### ZrTi2 (P6/mmm): reaching a target mean nearest-neighbour distance by varying the biaxial strain in the (0001) plane

The task is to find the biaxial strain in the (0001) plane at which ZrTi2 (P6/mmm) has a mean nearest-neighbour distance of 2.838 Å. A deviation of 0.001 Å is allowed. Each run uses r2SCAN in VASP. Settings in between cannot be run. The allowed settings are 0, +0.5, +1 and +1.5 %.

We begin with 0 %. This gives 2.819 Å. Our value is too low. It is known that stretching a crystal usually moves its atoms apart. This points to +1 % as the next setting. With +1 %, the value is 2.832 Å.

Draw a straight line through the last two results. It meets the target near +1.46 %. The closest setting we can use is +1.5 %, which gives 2.838 Å. The value lies within the tolerance. We stop after three runs.